The question is at which biaxial strain in the (010) plane the mean nearest-neighbour distance of HfNiIr2Si4 (Pm) reaches 2.3837 Å, within 0.0010 Å. We answer it with PET-MAD-S 1.6 calculations in UPET. Any run has to use one of -1.6, -0.8, 0, +0.8 and +1.6 %. Settings in between are not available.

The first calculation is at 0 %, and it gives 2.3738 Å.

The current value is too low, and stretching a crystal usually moves its atoms apart. So the next run uses +1.6 %. The result is 2.3837 Å.

The result matches 2.3837 Å within the tolerance, which ends the search after two runs.